**Locating a prescribed electron affinity within a set of films that contain copper**

We seek a crystal with an electron affinity of 4.5 eV, within 0.1 eV, among 9 films that contain copper. Each candidate is calculated in turn with LDA, using GPAW. The geometries used here come from an earlier relaxation with PBEsol. For each candidate, earlier calculations provide the band gap. They are summarised below.

```
candidate       crystal structure                     film  band gap (eV)
MgCu2O3(100)                 Pmmn                    8.0 Å            0.2
Li3Cu2I5(110)                   –  10 Å, Cu at the surface            1.5
GaCuS2(11-20)                P3m1                    3.7 Å            2.0
InCuSe2(11-20)                R3m                    8.2 Å            0.3
GaCuSe2(110)                I-42d                    5.9 Å            0.6
LiCuBr2(100)               Pmn2_1                    8.0 Å            1.7
AlCuSe2(110)                I-42d                    7.9 Å            1.3
CuInS2(110)                 I-42d                    7.8 Å            0.7
Cu2O(111)                   Pn-3m                    9.8 Å            0.6
```

Among films that contain copper, a larger band gap mostly goes with a smaller value of the electron affinity, according to earlier results. The search uses this relation.

The first candidate is GaCuSe2(110). Its electron affinity comes out as 4.7 eV.

Too high a value calls for a larger band gap. The candidate CuInS2(110), with 0.7 eV, is calculated next and gives 4.5 eV.

With this result the sought crystal is found. The search is complete.